### Finding the strain along [111] under uniaxial stress that gives Mg3ZnO4 (Pm-3m) a chosen volume per atom

This part searches for a value of the strain along [111] under uniaxial stress that brings the volume per atom of Mg3ZnO4 (Pm-3m) to 9.467 Å³. Results within 0.010 Å³ count as a match. The method is PET-MAD-S 1.6, and the program is UPET. Results can be computed for -1.2, 0, +1.2 and +2.4 %, but not for any other setting.

The search begins at +2.4 %. Here the result is 9.545 Å³. So far the result is too high. Since stretching a crystal usually gives it more volume, the next setting should be 0 %. The run with 0 % gives 9.386 Å³. Following a straight line through the last two points, the target lies near +1.2 %. The next run is therefore at +1.2 %. It gives 9.465 Å³. This result is within the tolerance of the target. The search ends here.